To locate the biaxial strain in the (111) plane that brings the mean nearest-neighbour distance of Nb4AlTe8 (F-43m) to 2.6883 Å (tolerance 0.0020 Å), we carried out a series of PET-OMAD-S calculations with UPET. Calculations are available only at the following settings: -3, -1.5, 0, +1.5 and +3 %.

At +3 %, the calculation gives 2.6964 Å. Because stretching a crystal usually moves its atoms apart, a value that is too high indicates on which side the target lies. The next run was therefore made at 0 % and yielded 2.6816 Å.

The straight line through the last two points meets the target at roughly +1.4 %. We therefore ran +1.5 %, the nearest available setting, and obtained 2.6881 Å. The tolerance is thus satisfied, and the search terminates after three runs.